Using PBEsol in VASP 6.6.1, the share of Si replaced by Ge was adjusted from run to run to bring the lattice parameter c of SiS2 (P3_221) to 6.787 Å, within 0.009 Å. The available settings are limited to 0, 33.3, 66.7 and 100 %.

The search begins at 0 %, which yields 6.759 Å. An undershoot at the very first run, which used the outermost setting, leaves a single direction open. Moving one step in that direction, to 66.7 %, gives 6.876 Å. The target lies between the results at 0 % and 66.7 %, so 33.3 %, between the two, is tried next. It gives 6.789 Å. This meets the target within the tolerance, and the search finished after three runs. An interpolation between the calculated points places exactly 6.787 Å at about 31.1 %.